We want to find, among 13 crystals of three elements, one with a maximum zone-centre phonon frequency without LO shift of 89.54 cm⁻¹ give or take 20.00 cm⁻¹. Each candidate is calculated in turn using UPET 0.3.1 with PET-OMAD-S.

For every candidate the mean atomic mass is known in advance, as shown here.

```
candidate,structure,mean atomic mass (u)
BaAuAs,P6_3/mmc,136.41
SrMg2Si2,P-3m1,38.48
Pd2SnBi,P-6m2,135.13
K3AsS4,I-42m,40.06
ScCdGe,P6_3mc,76.67
Pb10SeS9,C2/m,121.98
AlSbP2,P3m1,52.67
Hf3Ti3N8,Imm2,56.51
InTl5Bi6,I4/mmm,199.22
ZrNbN2,Pmm2,53.04
Mg3ZnO4,Pm-3m,25.29
In4Cu3Au,P2/m,105.86
TaVN2,P-6m2,64.98
```

In earlier results for crystals of three elements, the maximum zone-centre phonon frequency without LO shift was mostly lower where the mean atomic mass was higher. We use that to pick the next candidate.

The first candidate is Mg3ZnO4, and its maximum zone-centre phonon frequency without LO shift comes out at 521.26 cm⁻¹. Above target. Going to a higher mean atomic mass, we calculate Pb10SeS9 (121.98 u) and get 216.70 cm⁻¹. We need to come down, so we try BaAuAs, whose mean atomic mass of 136.41 u is higher. The calculation gives 152.71 cm⁻¹. That is too high, so we move to a crystal with a higher mean atomic mass: InTl5Bi6, at 199.22 u. It gives 83.32 cm⁻¹. Since the value is within the tolerance, this is the crystal the search was meant to find.